### Determination of the biaxial strain in the (0001) plane yielding a specified minimum direct gap for LaCuO2 (R-3m)

The question is at which biaxial strain in the (0001) plane the minimum direct gap of LaCuO2 (R-3m) comes to 4.774 eV, within 0.010 eV. It was answered by calculations with DD-r2SCANH using VASP. The structures used had been relaxed beforehand with HSE06. No settings other than -2.4, -1.2, 0, +1.2 and +2.4 % can be used in the calculations.

The calculation at 0 %, the first of the series, gave 4.834 eV. As the value was too high and the direction of change was not yet known, a second run was made at -1.2 %. It gave 4.891 eV. A straight line through the last two runs reaches the target at about +1.3 %. The nearest available setting, +1.2 %, gave 4.771 eV. At +1.2 %, the result of 4.771 eV satisfies the target of 4.774 eV, so that three runs sufficed.